## Finding the strain along [001] under uniaxial stress at which Ba2SrTi3O9 (Cmmm) reaches a target mean nearest-neighbour distance

In this protocol the strain along [001] under uniaxial stress is varied until the mean nearest-neighbour distance of Ba2SrTi3O9 (Cmmm), calculated with MACE-MPA-0+D3(BJ) in MACE, matches 2.138 Å within 0.001 Å. Only the settings -2.25, -1.5, -0.75 and 0 % are admissible in the runs, which means that the search proceeds over these values alone.

Starting at 0 %, we obtain 2.146 Å.

As the current result is too high and stretching a crystal usually moves its atoms apart, the search continues on the side this indicates, with -1.5 %. That run gives 2.138 Å.

The result therefore agrees with the target of 2.138 Å within the tolerance, and no further runs are needed.